The aim of this search is to find which of 13 crystals that contain germanium has a Young's modulus of 234 GPa, within 10 GPa. The Young's modulus is calculated for one candidate at a time with PBEsol in the unnamed plane-wave code. For each candidate, the volume per atom has been determined in earlier calculations. These values are as follows.

| candidate | structure | volume per atom (Å³) |
|---|---|---|
| Ti3GeN4O2 | P1 | 15.8 |
| Fe6Ge2B | P-62m | 11.0 |
| Si3Ge4Pb | R3m | 23.5 |
| SiGe | R-3m | 21.3 |
| Ge3N4 | I-43d | 11.3 |
| Si3Ge4SnC8 | Fmm2 | 11.7 |
| CuAgGe2 | P-3m1 | 17.0 |
| Ge8Te4SeS3 | R-3m | 22.6 |
| Sc2Ga4FeGe2 | I4/mmm | 16.7 |
| ScAuGe | half-Heusler | 19.8 |
| W2MoSi5Ge | Cm | 13.6 |
| Zn4SiGe3O12 | R3 | 9.3 |
| Ba2SiGeN4 | I-4 | 14.8 |

Earlier results for crystals that contain germanium show that those with a larger volume per atom mostly have a lower Young's modulus, and this guides the choice of candidates. The first candidate is Ge8Te4SeS3, whose Young's modulus comes out as 108 GPa. The result lies below the target. Accordingly, CuAgGe2 was selected, whose volume per atom of 17.0 Å³ is smaller. Its calculation yielded 76 GPa. Against expectation, the value for CuAgGe2 lies further from the target, so the volume per atom cannot account for everything. The search is continued nonetheless. Since the value falls short of the target, the next candidate was chosen with a smaller volume per atom. This is Fe6Ge2B, at 11.0 Å³, and the result was 232 GPa. This identifies the crystal sought, and no further candidates need to be examined.